We search for the strain along [010] under uniaxial stress that sets the density of Co5RuW2 (Amm2) to 13.88 g/cm³ within 0.02 g/cm³. Each run uses LDA in SIESTA. Calculations are available only at -3, -1.5, 0, +1.5 and +3 %.

We start at -1.5 %. This gives 13.98 g/cm³. The result to date is too high. The next step follows from the fact that stretching a crystal usually lowers its density. Setting 0 % gives 13.88 g/cm³. The search is complete after two runs, as this result lies within the tolerance.